This report covers a search among 10 crystals of three elements for a volume per atom of 26.52 Å³ within 0.60 Å³. Each candidate is calculated separately with PET-MAD-S 1.6 in UPET. The known mean atomic mass of each candidate is listed below.

```json
[
  {"candidate": "SrBrCl (Cmmm)", "mean atomic mass (u)": 68},
  {"candidate": "SrPd2P2 (I4/mmm)", "mean atomic mass (u)": 72},
  {"candidate": "Ge5Pb4C (R3m)", "mean atomic mass (u)": 120},
  {"candidate": "Al3BSb4 (P-4m2)", "mean atomic mass (u)": 72},
  {"candidate": "Pb5Te3Se2 (R-3m)", "mean atomic mass (u)": 158},
  {"candidate": "ZrTiS4 (Pc)", "mean atomic mass (u)": 45},
  {"candidate": "AuPdSn8 (P2/c)", "mean atomic mass (u)": 125},
  {"candidate": "Ga5As3P2 (I-4m2)", "mean atomic mass (u)": 64},
  {"candidate": "Ge5SnN8 (R-3m)", "mean atomic mass (u)": 42},
  {"candidate": "SiGe3Sn2 (Imm2)", "mean atomic mass (u)": 81}
]
```

Earlier results for crystals of three elements show that those with a higher mean atomic mass mostly have a larger volume per atom. This guides the choice of candidates.

Starting with Ga5As3P2, the calculated volume per atom is 21.76 Å³. Too low. Moving to a higher mean atomic mass, SiGe3Sn2 (81 u) is calculated and yields 26.12 Å³. This is the crystal that was looked for, and the search ends.